Search over biaxial strain in the (10-10) plane for a target Fermi velocity in TaNbCN (P3m1)

We search for the biaxial strain in the (10-10) plane at which the Fermi velocity of TaNbCN (P3m1) reaches 3.86 ×10⁵ m/s within 0.03 ×10⁵ m/s, computing each run with revPBE in SIESTA 5.4.2. The setup permits runs at -3.6, -2.4, -1.2 and 0 %. No intermediate or further settings enter the calculation.

We begin with a run at 0 %. It gives 3.61 ×10⁵ m/s. With the first setting at the edge of the range and its value too low, the search has only one direction to go. It proceeds to -1.2 %, which gives 3.66 ×10⁵ m/s. The direction is right and the step too small. We run next at -2.4 %, which yields 3.88 ×10⁵ m/s. This lies within the tolerance, and the search ends after three runs.